# Screening of crystals that contain silicon for a chosen effective hole mass

Which of 10 crystals that contain silicon reaches an effective hole mass of 1.307 mₑ? A deviation of up to 0.050 mₑ is accepted. The candidates are calculated one after the other, using r2SCAN in the unnamed plane-wave code. For each candidate, the band gap was calculated earlier. The table below collects these values.

```
candidate,structure,band gap (eV)
GaCuSiSe4,I-4,1.88
SiGeSn2O8,C2/m,2.47
Na2La2Si3O10,I4/mmm,3.38
Si7GeSn2,Cm,0.47
ZnAl2SiAs4,I-42m,1.64
HfSiS4,I4_1/amd,2.04
SiGeSn2O8,P2/m,2.34
Ti2SiGeO8,C2,4.58
Si9GeSn2,Fmm2,0.37
Si3SnO8,Pmm2,4.34
```

The choice of candidates relies on earlier results for crystals that contain silicon. There, the effective hole mass mostly rises with the band gap. Those with a larger band gap mostly have a larger effective hole mass. Run 1: GaCuSiSe4. Result: 0.463 mₑ. The last result is too low. A crystal with a larger band gap is next. This is Na2La2Si3O10, with a band gap of 3.38 eV. It gives 1.284 mₑ. This crystal is the one sought. The search ends after two runs.